## The change in volume per atom of cadmium-doped crystals and how to select by it

The task is to pick from 12 cadmium-doped crystals the one whose change in volume per atom comes within 0.100 % of 0.675 %. Calculations with PET-MAD-S 1.6 in UPET 0.3.1 are run for one candidate at a time.

The distance to the site's neighbours of every candidate is already known from earlier calculations, and the values are collected in the following table.

```
candidate    crystal structure                                                               defect  mean distance to neighbours (Å)
KNaLi6Pb2O8                 P1                                           Cd-doped, cell of 36 atoms                             2.17
Ti4C3                     R-3m                                           Cd-doped, cell of 28 atoms                             2.39
AlPd                     P2_13                                           Cd-doped, cell of 32 atoms                             2.72
ZnHgSe2                   P3m1                                           Cd-doped, cell of 32 atoms                             2.65
KZrCuS3                   Cmcm                                           Cd-doped, cell of 36 atoms                             2.46
In7Sb3As4                   C2                                           Cd-doped, cell of 28 atoms                             2.68
Li4Zn4As3P               P-43m                                           Cd-doped, cell of 24 atoms                             2.64
Pd2Si                   I4/mmm  Cd-doped, +1.5% biaxial strain in the (001) plane, cell of 24 atoms                             2.76
Cu2SnBi                  P-6m2                                           Cd-doped, cell of 32 atoms                             2.78
Mg3Ag13                   P4mm                                           Cd-doped, cell of 32 atoms                             2.95
Zn4HgTe5                   I-4                                           Cd-doped, cell of 40 atoms                             2.82
Ag5HgSn2                    Pm                                           Cd-doped, cell of 32 atoms                             3.00
```

For cadmium-doped crystals, earlier results indicate that distance to the site's neighbours and change in volume per atom mostly run against each other. A larger distance to the site's neighbours tends to mean a smaller value of change in volume per atom, and we let this steer the search.

First we calculate Cd-doped Li4Zn4As3P and obtain a change in volume per atom of 2.648 %. We are above the target and therefore move to a larger distance to the site's neighbours. For Cd-doped Mg3Ag13, at 2.95 Å, we find 0.624 %. We have therefore found the crystal we were looking for, after two runs in total.